The target is a density of 6.521 g/cm³, within 0.500 g/cm³. The candidates are 14 crystals that contain titanium. Each is calculated in turn with SevenNet-0 in SevenNet.

The mean atomic mass is known for all candidates. The table gives it.

\begin{tabular}{lrr}
\hline
candidate & structure & mean atomic mass (u) \\
\hline
Mg2ZrTiO6 & P4/mmm & 28 \\
TiW3 & Cmmm & 150 \\
TiVO4 & I-4m2 & 27 \\
HfTi3Si4 & Pm & 54 \\
Zr2HfTiO8 & P-4m2 & 45 \\
TiPtSi & half-Heusler & 90 \\
La2Ti2O7 & Cmc2\_1 & 44 \\
HfTiIn2Si2 & P-3m1 & 85 \\
TiS & rock salt & 40 \\
CaTi4Cu3O12 & Im-3 & 31 \\
TiPt2 & Cmmm & 146 \\
TiZnO3 & R-3 & 32 \\
ZrHfTi6N8 & Amm2 & 42 \\
TiN & zinc blende & 31 \\
\hline
\end{tabular}

For crystals that contain titanium, mean atomic masses and densities mostly rise together in earlier results. So a higher mean atomic mass points to a higher density. The choice follows this rule.

1. The first calculation is for CaTi4Cu3O12. It yields 4.922 g/cm³.
2. The value falls short of the target. We pick a higher mean atomic mass. Zr2HfTiO8 has 45 u and yields 6.636 g/cm³.

This crystal meets the target of 6.521 g/cm³. The search stops here.